## Finding the biaxial strain in the (001) plane that gives GaAs (zinc blende) a chosen band gap

At what biaxial strain in the (001) plane does the band gap of GaAs (zinc blende) reach 0.918 eV, to within 0.007 eV? We answer this with calculations using HSE06@PBE in GPAW. Before these calculations, the structures were relaxed with a different method, PBE. The choice is restricted to -2.4, -1.6, -0.8 and 0 %, since these are the only settings at which a run can be made.

The first run, at 0 %, gives 0.864 eV. Starting at an end of the range gave a value that was too low. That leaves a single direction to search in, and the next choice is -1.6 %. It yields 0.961 eV. A linear estimate from the last two runs puts the target near -0.89 %. The nearest setting we can use is -0.8 %, and it gives 0.914 eV. This is within the tolerance, and the search ends here after three runs.